Searching over the shear strain between [100] and [010] for a wanted mean nearest-neighbour distance in Bi2Sb2Te5Se (R3m)

The question is at what shear strain between [100] and [010] the mean nearest-neighbour distance of Bi2Sb2Te5Se (R3m) equals 3.0090 Å, give or take 0.0010 Å. Each run is a PET-MAD-S 1.6+D3(BJ) calculation in UPET. Only a fixed set of settings can be run here: 0, +1.5, +3 and +4.5 %.

Run one is at 0 % and yields 3.0157 Å.

Too high on the first run, at the edge of the range. Only one direction is left to search. With +1.5 %, the result is 3.0095 Å.

Good enough. The search is finished.